This section reports on a search among 10 films with (100) faces for one with an ionisation energy of 4.98 eV, with a tolerance of 0.07 eV. Each candidate is calculated in turn with PBE in CP2K 2026.2. The structures used here were relaxed beforehand with LDA.

The table below records the band gap of the candidates, taken from earlier calculations.

| candidate | crystal structure | film | band gap (eV) |
|---|---|---|---|
| Si3Ge2C(100) | I-4m2 | 3.6 Å | 0.197 |
| Ga2S3(100) | Imm2 | 12.6 Å | 1.948 |
| SrTiO3(100) | I4/mcm | 8.2 Å | 2.549 |
| CaMoS2Cl(100) | I-4m2 | 7.6 Å | 0.246 |
| Cs2TiIBrCl4(100) | I4mm | 11.1 Å | 1.379 |
| Li3AlGa2O6(100) | C2/m | 12.9 Å | 2.231 |
| Zr2TeSO2(100) | P2_1 | 17.4 Å | 1.059 |
| Si2GeSn(100) | Pmma | 8.0 Å, H-capped | 0.579 |
| ZrHfO4(100) | Pmmn | 7.1 Å | 3.507 |
| LaLuO3(100) | Pnma | 11.8 Å | 3.143 |

The choice among the candidates draws on earlier results for films with (100) faces, in which those with a larger band gap mostly also have a higher ionisation energy. The search started from Si2GeSn(100), for which the calculated ionisation energy is 4.41 eV. Since the value falls short of the target, the next candidate was chosen with a larger band gap. This is Cs2TiIBrCl4(100), at 1.379 eV, and the result was 6.18 eV. Joining the last two results by a straight line gives a band gap of about 0.837 eV for the target. Among those left, Zr2TeSO2(100) (1.059 eV) is nearest, and its result was 5.23 eV. The search now ends without a result. According to the results so far and the rule that directed the search, a band gap between 0.579 eV and 1.059 eV would be needed. None of the candidates not yet tried has a value in that range. The closest result belongs to Zr2TeSO2(100), with 5.23 eV.